Matching a target elastic constant C33 within a set of crystals that contain lithium

Which of 8 crystals that contain lithium has an elastic constant C33 of 52.7 GPa, within 6.0 GPa? The elastic constant C33 is calculated with MACE-MPA-0 in MACE for one candidate at a time.

The table below lists the volume per atom of every candidate, taken from earlier calculations.

```
candidate   structure  volume per atom (Å³)
Li2TaAsO6         R-3                 10.00
Li2GeC       P6_3/mmc                 12.34
Li2CdSiS4         I-4                 21.21
Li2Ta3MnO8        R3m                 11.98
LiGaS2            R3m                 18.14
Li2ZrMoO6          R3                 11.26
CsLiI2          P-3m1                 41.46
LiCdAgSiS4        I-4                 22.01
```

Earlier results for crystals that contain lithium show that those with a larger volume per atom mostly have a lower elastic constant C33. This guides the choice of candidates.

Candidate 1, CsLiI2: elastic constant C33 32.3 GPa.

Below target. Li2CdSiS4, whose volume per atom is smaller at 21.21 Å³, gives 50.8 GPa.

This crystal is the one sought. Search complete.